Here the task is to find which biaxial strain in the (0001) plane gives ZnHgSe2 (R3m) a strain normal to the plane of −1.636 %, within 0.200 %, and PBEsol calculations in VASP do the work. We're limited here, because the only settings available for a run are -2, -1, +1 and +2 %.

Our opening run at −2 % yields 1.609 %. The value so far is too high, and since a crystal that is stretched in a plane usually gets thinner across it, the next setting to try is −1 %, which gives 0.795 %. Drawing a straight line through the last two points puts the target near +2.0 %, so we go to +2 %, the closest available setting, and get −1.556 %. This lands close enough to −1.636 %, so we are done after three runs.